**Target density of ZnGeN2 (P-6m2): search over the pressure**

At which pressure does ZnGeN2 (P-6m2) reach a density of 5.58 g/cm³, within 0.03 g/cm³? This is answered with PBE+D3(BJ) calculations in GPAW. Only the settings 0, 4, 8 and 12 GPa are available for calculation.

The search starts at 0 GPa, which gives 5.32 g/cm³. The search has so far given a value that is too low. We used the fact that pressure raises the density to choose the next setting. That setting is 4 GPa. The result is 5.59 g/cm³. The target is met within the tolerance. The search ends with this run.